# Choosing the biaxial strain in the (001) plane at which TaNO (C2/m) attains a required minimum direct gap

For TaNO (C2/m), which biaxial strain in the (001) plane gives a minimum direct gap of 2.444 eV, within 0.004 eV? We answer this with calculations in Quantum ESPRESSO 7.5, using PBEsol. Calculations can be run only at the following settings: 0, +1, +2 and +3 %.

The search starts at 0 %. The result there is 2.489 eV. With the first setting already at the limit of the range and its result too high, every remaining candidate lies on one side. Next in line is +1 %, with a result of 2.446 eV. Since this is close enough to 2.444 eV, the search ends at this point.